To find a crystal among 10 crystals of four elements with a band gap of 3.662 eV to within 0.100 eV, sequential r2SCAN calculations were carried out in GPAW. Structural relaxation had been performed beforehand with PBEsol.

The table below gives the known mean atomic mass of each candidate.

```
candidate,mean atomic mass (u)
LaYAl2O6 (P4/mmm),37.78
ZnAl4CdO8 (F-43m),29.55
AlGaAsN (P3m1),46.41
InTlAg2I4 (I422),130.32
Si3SnSe4S4 (P1),53.92
NiAuPdSn (P3m1),120.20
LiIn2AuSe4 (I-4),93.68
MgZnSn2O6 (Pm),42.31
NbWCN (P3m1),75.69
Hf2TaSiC2 (P3m1),98.34
```

Previous results on crystals of four elements showed the mean atomic mass and the band gap mostly moving in opposite directions, those with a higher mean atomic mass having a smaller band gap. This guided the search.

We began with MgZnSn2O6, which gave 0.787 eV.

To raise the result, we selected ZnAl4CdO8, whose mean atomic mass of 29.55 u was lower, and obtained 3.881 eV.

Drawing a straight line through the last two results gave an estimated mean atomic mass of about 30.45 u. The closest remaining candidate was LaYAl2O6, with 37.78 u, which gave 3.691 eV.

This value fell within the tolerance, so the crystal was accepted and the search was concluded.